The volume per atom of Pt2Si (P-62m) as a function of share of Pt replaced by Ni

At which share of Pt replaced by Ni does the volume per atom of Pt2Si (P-62m) reach 14.02 Å³, within 0.20 Å³? We answer this with MACE-MPA-0 calculations in MACE 0.3.16. The calculations can be set up for the following settings and no others: 0, 33.3, 50 and 100 %.

At 100 %, the first calculation yields 11.01 Å³. The first result, taken at an end of the range, was too low. This leaves only one direction open. Running with 50 % gives 13.29 Å³. The linear estimate from the last two runs is about 34 %. We use the closest setting, 33.3 %, and get 13.95 Å³. This falls within the tolerance. The search is complete after three runs.